The task is to identify which of 12 films with (0001) faces has an ionisation energy of 4.7 eV within 0.1 eV. Candidates are calculated one after another with r2SCAN, using VASP 6.6.1. The geometries were not relaxed in these calculations but had been optimized earlier with PBEsol. The following table lists the band gap of the candidates as determined in earlier calculations.

| candidate | crystal structure | film | band gap (eV) |
|---|---|---|---|
| CaPb2Sb2(0001) | – | 8 Å, Pb at the surface | 0.16 |
| Gd2O3(0001) | P-3m1 | 5.8 Å | 3.82 |
| Sc2O3(0001) | R-3c | 9.4 Å | 4.65 |
| Rh2O3(0001) | R-3c | 4.6 Å | 0.25 |
| CaMg2Sb2(0001) | P-3m1 | 7.5 Å | 1.85 |
| Lu2O3(0001) | P-3m1 | 11.3 Å | 4.74 |
| Al2S3(0001) | R-3c | 10.9 Å | 1.76 |
| Si15Sb2N18(0001) | – | 7 Å, Sb at the surface | 1.77 |
| In2O3(0001) | R-3c | 9.7 Å | 1.94 |
| Sn(0001) | P6_3/mmc | 7.6 Å, H-capped | 0.43 |
| Ge15As2N18(0001) | – | 8 Å, As at the surface | 1.24 |
| MgGeO3(0001) | R-3 | 9.2 Å | 4.55 |

For films with (0001) faces, a larger band gap has been found in earlier results to go mostly with a higher ionisation energy, and the selection was guided accordingly.

1. The first candidate is MgGeO3(0001), for which an ionisation energy of 6.2 eV is obtained.
2. This result is too high, so a crystal with a smaller band gap is taken next: In2O3(0001), with a band gap of 1.94 eV. It gives 6.8 eV.
3. The rule of thumb is not followed by In2O3(0001), whose result moved away from the target. Factors other than the band gap therefore play a role, and the search is continued. Since the value is too high, the search moves to a smaller band gap. For CaPb2Sb2(0001), with 0.16 eV, 3.2 eV is obtained.
4. The straight line through the latest two results reaches the target near a band gap of 0.90 eV. Ge15As2N18(0001), whose band gap of 1.24 eV is the closest of the remaining candidates, is calculated next and gives 5.8 eV.
5. Based on a straight line through the last two values, the target lies at a band gap of approximately 0.78 eV. The closest candidate not yet calculated is Sn(0001), at 0.43 eV, and its result is 4.7 eV.

As this value lies within the tolerance of the target, the search among the crystals was concluded with this candidate.